For Mg3ZnO4 (Pm-3m), the pressure giving a minimum optical phonon frequency of 185 cm⁻¹ (within 1 cm⁻¹) is determined by PBEsol calculations in the unnamed plane-wave code. Calculations are available only at 0, 5, 10, 15 and 20 GPa.

We start at 15 GPa and obtain 194 cm⁻¹. Since the value is too high and one point gives no direction, 5 GPa is tried next, giving 187 cm⁻¹. A straight line through the last two runs reaches the target at about 2.1 GPa. The nearest available setting, 0 GPa, gives 181 cm⁻¹. Settings 0 GPa and 5 GPa are neighbours, and their results lie on either side of the target, 185 cm⁻¹. Neither is within tolerance, so no setting qualifies. The closest result is 187 cm⁻¹, for 5 GPa, and a straight line between the two reaches the target at about 3.3 GPa.

Summary of all runs in order of execution:

```
pressure (GPa)  min. optical phonon at Γ (cm⁻¹)
15                                          194
5                                           187
0                                           181
```